The search covers 10 selenium-doped crystals. Its aim is a change in volume per atom of 7.806 %, within 0.200 %. Each step is one calculation with r2SCAN+SOC in the unnamed plane-wave code.

Earlier calculations give the distance to the site's neighbours of each candidate. The table lists these values.

| candidate | crystal structure | defect | mean distance to neighbours (Å) |
|---|---|---|---|
| Ti2InN | P6_3/mmc | Se-doped, cell of 32 atoms | 2.37 |
| TaN | WC type | Se-doped, cell of 36 atoms | 2.39 |
| SiO2 | P3_221 | Se-doped, cell of 27 atoms | 2.24 |
| TiC | rock salt | Se-doped, cell of 54 atoms | 2.37 |
| ZnO | wurtzite | Se-doped, cell of 36 atoms | 2.25 |
| InAs | rock salt | Se-doped, cell of 32 atoms | 2.89 |
| CdSnAs2 | P-4m2 | Se-doped, cell of 32 atoms | 2.74 |
| Cu2ZnSnS4 | I-4 | Se-doped, cell of 40 atoms | 2.49 |
| Ba3SiO5 | I4/mcm | Se-doped, cell of 36 atoms | 2.23 |
| La3Au3Bi4 | I-43d | Se-doped, cell of 40 atoms | 2.94 |

The choice of candidate follows a rule for selenium-doped crystals. In earlier results, a larger distance to the site's neighbours mostly came with a smaller change in volume per atom.

The first candidate is Se-doped Cu2ZnSnS4. Its change in volume per atom comes out as -0.056 %.

This is below the target. The next candidate should have a smaller distance to the site's neighbours. The choice is Se-doped SiO2 (2.24 Å), which gives 7.896 %.

This crystal meets the target of 7.806 %. The search ends here.